The question here is which share of Se replaced by S gives Se (P3_121) a lattice parameter c of 4.459 Å, to within 0.040 Å. Calculations with PBE+D3(BJ), run in CP2K 2026.2, are used to answer it. Within this protocol, a run can be made at each of 0, 33.3, 66.7, 75 and 100 %, and at no setting outside this list.

Run 1 is made at 75 %. It gives 4.623 Å.

A second run at 100 % is needed, as the value is too high and one point alone cannot show which way to go. It yields 4.447 Å.

The result lies close enough to the target of 4.459 Å, and the search stops after two runs.